Which of 14 crystals that contain antimony has an effective electron mass of 0.384 mₑ, to within 0.010 mₑ? To answer this, the effective electron mass is calculated candidate by candidate with r2SCAN, using VASP. For each candidate, the minimum direct gap is already known from previous calculations, as the table shows.

| candidate | structure | minimum direct gap (eV) |
|---|---|---|
| Al5SbAs2P2 | R3m | 1.181 |
| ZnSiSbAs | I2_12_12_1 | 0.681 |
| KSbF6 | Fm-3m | 6.452 |
| PbSbAsO6 | P312 | 3.049 |
| Al4SbAs3 | P3m1 | 1.030 |
| Li2BiSbO4 | Pmma | 1.056 |
| Al4In2Sb3As3 | Cm | 0.767 |
| B3SbAsP | Imm2 | 0.683 |
| GaBSbAs | R3m | 1.085 |
| Al5Sb3Te3 | Pmm2 | 1.257 |
| Bi5Sb3S12 | Pm | 1.597 |
| AlInSbAs | P3m1 | 0.332 |
| Al2GaInSbAs3 | P1 | 0.800 |
| SrMg2Sb2 | P-3m1 | 2.092 |

Since earlier results for crystals that contain antimony show a larger effective electron mass mostly accompanying a larger minimum direct gap, this relation serves as a guide in the search.

As the first candidate we take Al5Sb3Te3. Its effective electron mass comes out at 0.214 mₑ.

Because the last result is too low, we move to SrMg2Sb2, whose minimum direct gap of 2.092 eV is larger. The calculation yields 0.313 mₑ.

The straight line through the last two results hits the target near 2.691 eV in minimum direct gap. Of the crystals left, PbSbAsO6 is nearest, with 3.049 eV. It comes out at 0.378 mₑ.

After three runs, PbSbAsO6 is found to meet the target of 0.384 mₑ, with a value of 0.378 mₑ.